Search over pressure for a target lattice parameter a of MnFeCo3Ni3 (P-4m2)

The aim was to find the pressure at which the lattice parameter a of MnFeCo3Ni3 (P-4m2) reached 3.481 Å, within 0.003 Å. Each run was a PBEsol calculation in VASP. No runs were possible at settings other than 0, 3, 6 and 12 GPa.

The starting point was 0 GPa, where the value came out as 3.510 Å.

The value so far was too high. Since pressure usually shortens the lattice parameters, the next run used 6 GPa, which gave 3.479 Å.

The result matched the target of 3.481 Å within the tolerance, and no further runs were made.